We now seek, among 11 crystals of space group P-4m2, a crystal with a band gap of 1.38 eV, allowing 0.08 eV. The band gap is obtained with WC in FLEUR for one candidate after another. All crystal structures were first relaxed with a different method, namely HSE06, and then used in these calculations.

For every candidate the mean atomic mass is already known, and the table below lists it.

\begin{tabular}{lr}
\hline
candidate & mean atomic mass (u) \\
\hline
Cd2SeO & 79.95 \\
MgCdSe2 & 73.66 \\
Zn2SeO & 56.43 \\
HgPbTe2 & 165.75 \\
HgPbS2 & 117.98 \\
MgCdTe2 & 97.98 \\
Ga3CuP2Se2 & 61.58 \\
ZrSnO4 & 45.66 \\
Ga3CuP2Te2 & 73.73 \\
MgCdS2 & 50.21 \\
Ga3CuP2S2 & 49.85 \\
\hline
\end{tabular}

The choice is guided by what earlier results show for crystals of space group P-4m2: a higher mean atomic mass usually comes with a smaller band gap.

1. For HgPbS2, the first candidate, the calculation gives a band gap of 0.46 eV.
2. Since the value is too low, the next candidate is MgCdSe2, with a lower mean atomic mass of 73.66 u. Its result is 1.33 eV.

With this, the crystal that matches the target of 1.38 eV has been found.